The search looks among 10 crystals that contain antimony for one with a phonon-limited electron mobility at 300 K of 1848.5 cm²/(V s), within 300.0 cm²/(V s). Each candidate is calculated in turn with r2SCAN in VASP. For the mobility, the bands were fitted to HSE06 in VASP, and the electron–phonon couplings come from a GGA in Quantum ESPRESSO. Earlier calculations provide the band gap of all candidates. They are collected in the table below.

| candidate | structure | band gap (eV) |
|---|---|---|
| AlGaSbAs | Pmm2 | 0.4 |
| Mg3SbN | Pm-3m | 1.2 |
| Ba2AuSb | Heusler | 0.9 |
| SrMg2Sb2 | P-3m1 | 1.3 |
| AlB2SbP2 | P3m1 | 0.6 |
| Ga4SbP3 | P-43m | 0.7 |
| SrCa2Sb2 | P-3m1 | 1.5 |
| Ga3SbAsP | Imm2 | 0.7 |
| GaSb | zinc blende | 0.4 |
| AlCdSbSe | R3m | 0.9 |

Earlier results for crystals that contain antimony suggest a rule. A larger band gap mostly comes with a lower phonon-limited electron mobility at 300 K. Candidates were chosen with this in mind.

1. AlB2SbP2 is calculated first. Its phonon-limited electron mobility at 300 K comes out as 236.7 cm²/(V s).
2. This lies below the target. A smaller band gap is needed. AlGaSbAs has 0.4 eV and gives 2040.8 cm²/(V s).

This crystal is therefore the one sought.